# Matching a wanted minimum direct gap within crystals of four elements

We look for a crystal with a minimum direct gap of 1.891 eV, give or take 0.060 eV, among 13 crystals of four elements. Each candidate is calculated in turn with optB88-vdW in CP2K 2026.2. From earlier calculations, the formation energy of each candidate is already known. The values are listed below.

| candidate | structure | formation energy (eV/atom) |
|---|---|---|
| TaReMo2S8 | Imm2 | -1.133 |
| CsKHCl | P4mm | -1.132 |
| YScInN3 | Imm2 | -1.306 |
| GaInAsCl | R3m | -0.472 |
| WMoSe2S2 | P3m1 | -0.840 |
| Mo4TeSe4S3 | P3m1 | -0.708 |
| GeSn2Se3S3 | Cm | -0.290 |
| Pb4TeSeS2 | Pm | -0.630 |
| Al2Au2SeS3 | C2 | -0.739 |
| Ge2BiAsTe5 | P3m1 | -0.123 |
| Ti2BrN2Cl | Pmm2 | -1.792 |
| Sc2AlInN4 | P3m1 | -1.360 |
| AlCd2AgSe4 | I-42m | -0.646 |

In crystals of four elements, as earlier results show, the minimum direct gap mostly decreases as the formation energy becomes higher. This served as our guide in the search.

The first candidate is YScInN3, and its minimum direct gap comes out as 1.535 eV.

Since the value is too low, the next choice is Sc2AlInN4, with a lower formation energy of -1.360 eV/atom. Its result is 1.910 eV.

This crystal therefore meets the requirement, which completes the search after two runs.